Which of 13 crystals of space group R3m has a density of 4.4 g/cm³, within 0.2 g/cm³? The density is calculated with PBEsol in Quantum ESPRESSO, one candidate at a time.

The mean atomic mass, already known, is listed for each candidate:

```
candidate	mean atomic mass (u)
ZrSiC2	35.8
AlGa2InSb4	96.0
Ga8SbAs2P5	61.5
LiNbO3	29.6
TaVMoC2	70.4
RbLiBrF	47.8
ScAlN2	25.0
GaSb3As3P	86.3
Hg5Se4S	135.1
VGe2Sb	79.5
InCdSbSe	107.0
ZrAgTeSe	101.4
Zr3N2	60.3
```

Previous results show that, for crystals of space group R3m, the mean atomic masses and densities mostly rise together: a higher mean atomic mass goes with a higher density. The choice was made accordingly.

First run, TaVMoC2: density 10.4 g/cm³. The value exceeds the target. A lower mean atomic mass is chosen, that of ScAlN2 (25.0 u), giving 3.4 g/cm³. Linear estimate: mean atomic mass about 31.5 u. The closest remaining candidate is LiNbO3, at 29.6 u. Result: 4.0 g/cm³. Since the result is too low, ZrSiC2 follows, its mean atomic mass being higher at 35.8 u. It gives 4.5 g/cm³. This matches the target within the tolerance, and the search ends with this crystal.